## Search among crystals that contain lithium for a specified minimum direct gap

This entry records the search for a crystal, among 12 crystals that contain lithium, with a minimum direct gap of 2.84 eV, within 0.10 eV. The minimum direct gap is calculated with LDA in SIESTA, one candidate at a time. For each candidate, the formation energy is available from earlier work and appears in the table below.

<table>
<tr><th>candidate</th><th>structure</th><th>formation energy (eV/atom)</th></tr>
<tr><td>Li7TaO6</td><td>R3</td><td>-2.531</td></tr>
<tr><td>Li5InTeN2</td><td>P4/mmm</td><td>-0.614</td></tr>
<tr><td>LiSnN</td><td>P6_3mc</td><td>-0.491</td></tr>
<tr><td>LiScCo4Se8</td><td>F-43m</td><td>-0.494</td></tr>
<tr><td>LiYNCl</td><td>R3m</td><td>-2.079</td></tr>
<tr><td>LiZr2BiO6</td><td>C2/m</td><td>-2.859</td></tr>
<tr><td>Li2AgPSe4</td><td>I-42m</td><td>-0.520</td></tr>
<tr><td>Na2Li2TeSe</td><td>R3m</td><td>-1.068</td></tr>
<tr><td>LiBiSCl2</td><td>Cmcm</td><td>-1.355</td></tr>
<tr><td>NaLi5As2</td><td>P3m1</td><td>-0.711</td></tr>
<tr><td>Na5LiS6</td><td>Amm2</td><td>-1.014</td></tr>
<tr><td>BaLi2S2</td><td>P-3m1</td><td>-1.865</td></tr>
</table>

Among crystals that contain lithium, earlier results indicate that a higher formation energy mostly goes with a smaller minimum direct gap. The choice of candidates follows this trend.

The search begins with NaLi5As2, for which the calculated minimum direct gap is 1.39 eV. Too low. The search turns to LiYNCl, whose formation energy of -2.079 eV/atom is lower, and finds 3.40 eV. A straight line through the last two results puts the target at a formation energy of about -1.698 eV/atom. Among the remaining candidates, BaLi2S2 comes nearest, with -1.865 eV/atom, and it gives 2.87 eV. This is close enough to the target of 2.84 eV, and the search concludes with this crystal after three runs.